# The width of the top valence band of crystals that contain gallium: a search for a target value

Our question: which of 11 crystals that contain gallium has a width of the top valence band of 1.5 eV, within 0.1 eV? We calculate the width of the top valence band for one candidate at a time, with PBE in the unnamed code.

Earlier calculations give the shortest interatomic distance of each candidate. They are listed below.

```json
[
  {"candidate": "InGaZnO4", "structure": "R3m", "shortest distance (Å)": 1.938},
  {"candidate": "GaN", "structure": "wurtzite", "shortest distance (Å)": 1.967},
  {"candidate": "GaN", "structure": "Pm-3n", "shortest distance (Å)": 1.970},
  {"candidate": "CdGa2Se4", "structure": "I-4", "shortest distance (Å)": 2.455},
  {"candidate": "GaN", "structure": "P4_2/mnm", "shortest distance (Å)": 1.938},
  {"candidate": "Ga2O3", "structure": "corundum", "shortest distance (Å)": 1.952},
  {"candidate": "Ga2O3", "structure": "C2/m", "shortest distance (Å)": 1.858},
  {"candidate": "GaAs", "structure": "zinc blende", "shortest distance (Å)": 2.488},
  {"candidate": "GaP", "structure": "zinc blende", "shortest distance (Å)": 2.384},
  {"candidate": "GaN", "structure": "zinc blende", "shortest distance (Å)": 1.970},
  {"candidate": "Ga2O3", "structure": "Cc", "shortest distance (Å)": 1.803}
]
```

Among crystals that contain gallium, a larger shortest interatomic distance mostly goes with a larger width of the top valence band. This guides our choice.

Candidate one is InGaZnO4, with a result of 0.5 eV. With the result below the target, the search moved to GaN (Pm-3n), whose shortest interatomic distance is larger at 1.970 Å, and obtained 1.5 eV. That is our crystal. In total we made two runs.